### Tuning the ionisation energy of HfSn3Se6S2 (single layer) by biaxial strain in its plane

At which biaxial strain in its plane does the ionisation energy of HfSn3Se6S2 (single layer) come to 6.35 eV, within 0.01 eV? Calculations with r2SCAN in VASP 6.6.1 answer this. Runs are available only at the following settings: -1.5, -0.75, 0, +0.75 and +1.5 %.

The search starts at 0 %, which gives 6.49 eV. That is too high. One run does not show which way to go, so a second run follows at -0.75 %. It gives 6.42 eV. The last two runs, joined by a straight line, give an estimate of about -1.50 %. The next run therefore goes to -1.5 %, the nearest available setting, giving 6.34 eV. The result lies within the tolerance, and the search is finished.